**Adjusting strain along [001] under uniaxial stress to reach a set volume per atom for Ni3PtSi2Ge2 (Pm)**

For Ni3PtSi2Ge2 (Pm), the strain along [001] under uniaxial stress that gives a volume per atom of 13.828 Å³, within 0.010 Å³, is sought here with PBE in GPAW. Calculations can be carried out only at the following settings: -4.5, -3, -1.5 and 0 %.

The first run, at -1.5 %, gives 13.749 Å³.

At this stage the value is too low. Given that stretching a crystal usually gives it more volume, 0 % is the setting to try next, and it gives 13.825 Å³.

The search is complete, since this value is within the tolerance.